Screening crystals that contain phosphorus for a target volume per atom

Among 11 crystals that contain phosphorus, one was sought whose volume per atom came to 19.9 Å³, to within 0.2 Å³. The candidates were calculated one by one with WC, using GPAW. The table below lists the mean atomic mass of the candidates, which was known before the search began.

| candidate | structure | mean atomic mass (u) |
|---|---|---|
| InP | wurtzite | 72.90 |
| AlIn3P4 | P-43m | 61.92 |
| Ga4Sb2AsP | I-4 | 78.54 |
| Ga3AsP2 | P3m1 | 57.67 |
| AlIn3P4 | P-4m2 | 61.92 |
| Mo6As5P | P-62m | 81.77 |
| GaIn2Sb2P | Imm2 | 95.64 |
| ZnGeP2 | I-42d | 49.99 |
| Ga3Sb2P | I-4m2 | 80.61 |
| Ga4AsP3 | P-43m | 55.84 |
| Al4GaP5 | Imm2 | 33.25 |

For crystals that contain phosphorus, earlier work had found that the volume per atom tended to be larger when the mean atomic mass was higher. This served as a guide in choosing candidates. The first crystal calculated was Ga3Sb2P. Its volume per atom came out at 25.7 Å³. Too high a value led to ZnGeP2, whose mean atomic mass of 49.99 u was lower. The calculation gave 19.8 Å³. With this, the crystal in question had been found, and the search concluded.